We next determine the pressure that gives Na2S (antifluorite) an isotopically pure lattice thermal conductivity at 300 K of 8.9 W/(m K), within 0.5 W/(m K), through a series of PBEsol calculations in GPAW. Runs are available at 0, 2, 4 and 8 GPa and at no other settings.

Beginning at 0 GPa, we find 5.9 W/(m K).
Because the first run was already at a limit of the range and came out too low, the remaining choices all fall on one side. 4 GPa was next in line and produced 11.4 W/(m K).
A straight line through the last two runs reaches the target at about 2.2 GPa. The nearest available setting is 2 GPa, which gives 8.7 W/(m K).
This is close enough to 8.9 W/(m K) to satisfy the tolerance, and the search stops at this point.

All of the runs described above are summarised in the following table, in chronological order.

```
pressure (GPa)	lattice thermal conductivity at 300 K, single isotopes (W/(m K))
0	5.9
4	11.4
2	8.7
```